The aim is to find the pressure at which the mean nearest-neighbour distance of AlNiCu (Imma) comes to 2.423 Å, within 0.001 Å. Calculations with HSEsol in the unnamed code are used for this. The runs are restricted to the settings 0, 1.5, 3, 4.5 and 6 GPa. Intermediate values cannot be computed.

The search begins at 1.5 GPa, with a result of 2.434 Å. As pressure usually brings the atoms closer together, and the present result is too high, the setting 4.5 GPa lies on the appropriate side. Its run gives 2.421 Å.

The target lies between the results at 1.5 GPa and 4.5 GPa, so the next run is at 3 GPa, between the two. It gives 2.427 Å. Since 3 GPa and 4.5 GPa are neighbours among the available settings and bracket the target of 2.423 Å without either meeting the tolerance, no suitable setting exists. The better of the pair is 4.5 GPa, which gives 2.421 Å. A linear fit between the two results puts the crossing at about 4.0 GPa.